Locating a crystal with a set band gap among crystals that contain zinc

Of 10 crystals that contain zinc, which reaches a band gap of 1.23 eV, within 0.09 eV? Calculations with LDA in GPAW answer this, one candidate at a time. Earlier calculations provide the formation energy listed below for each candidate.

| candidate | structure | formation energy (eV/atom) |
|---|---|---|
| Zn5CdSe3S3 | Cm | −0.7298 |
| ZnBeS2 | P3m1 | −1.0102 |
| Zn5CdHg2S8 | Pm | −0.7010 |
| NaZn2Ga2 | I4/mmm | −0.0498 |
| Mg3Zn5S8 | Pm | −1.1214 |
| ZnHgF4 | Cmmm | −2.0012 |
| Mg3Zn5Te2Se6 | P1 | −0.7706 |
| Li6Zn2Pt6GeSn | Fmm2 | −0.4699 |
| ScZnGaC2 | P-4m2 | 0.5409 |
| TiZn | CsCl type | −0.2278 |

Among crystals that contain zinc, those with a higher formation energy have mostly had a smaller band gap in earlier results, and the search uses this.

Li6Zn2Pt6GeSn is calculated first and gives 0.00 eV.

The value falls short of the target, so the next candidate has a lower formation energy. Mg3Zn5S8, at −1.1214 eV/atom, gives 2.33 eV.

Drawing a straight line through the two most recent results points to a formation energy of roughly −0.8138 eV/atom. Among the candidates left, Mg3Zn5Te2Se6 lies closest, at −0.7706 eV/atom, and its calculation returned 1.16 eV.

This meets the target within the tolerance, so the search ends here with this crystal.